We wanted to find the pressure at which Ti2SnPbO6 (P4/mmm) had a volume per atom of 11.284 Å³, give or take 0.030 Å³. For that we ran LDA+U in SIESTA 5.4.2. Only the settings 0, 3, 6 and 12 GPa are admissible for the calculations.

At 0 GPa, the starting point, the calculation gave 11.920 Å³. At this point the value was too high. We knew that pressure lowers the volume per atom, so we moved to 3 GPa, which gave 11.748 Å³. Going by a straight line through the two latest results, the target sat at roughly 11.1 GPa. The closest setting on offer was 12 GPa, which came out at 11.295 Å³. That was within the tolerance, so we stopped there.